The aim is to find, among 12 crystals of space group Cmcm, one with a minimum optical phonon frequency of 173.4 cm⁻¹ within 7.0 cm⁻¹. Candidates are calculated one after the other with PBEsol in GPAW. Values of the volume per atom for all candidates were available from earlier calculations and are collected below.

<table>
<tr><th>candidate</th><th>volume per atom (Å³)</th></tr>
<tr><td>VGa</td><td>13.904</td></tr>
<tr><td>MgTeO4</td><td>13.246</td></tr>
<tr><td>MoB</td><td>10.157</td></tr>
<tr><td>LiAgS</td><td>18.446</td></tr>
<tr><td>InBr</td><td>29.999</td></tr>
<tr><td>CuAuTe</td><td>21.876</td></tr>
<tr><td>VB</td><td>8.916</td></tr>
<tr><td>BiCN2F</td><td>12.528</td></tr>
<tr><td>CuAgSe</td><td>19.235</td></tr>
<tr><td>TaB</td><td>11.126</td></tr>
<tr><td>CaSi</td><td>23.151</td></tr>
<tr><td>Ag2S</td><td>19.314</td></tr>
</table>

Among crystals of space group Cmcm, a larger volume per atom has mostly gone with a lower minimum optical phonon frequency in earlier results, and the search uses this as a guide.

For the first candidate, CuAgSe, the minimum optical phonon frequency comes out as 24.4 cm⁻¹.

Below the target, the search moves to a smaller volume per atom and takes VB (8.916 Å³). This gives 290.4 cm⁻¹.

Joining the last two results by a straight line gives about 13.455 Å³ as the volume per atom for the target. MgTeO4, with 13.246 Å³, is nearest among those left and gives 87.2 cm⁻¹.

From a straight line through the two latest results, the target corresponds to a volume per atom of roughly 11.409 Å³. Among the remaining crystals, TaB (11.126 Å³) is closest. Its result is 169.1 cm⁻¹.

This result lies within the tolerance, so this crystal is the one looked for.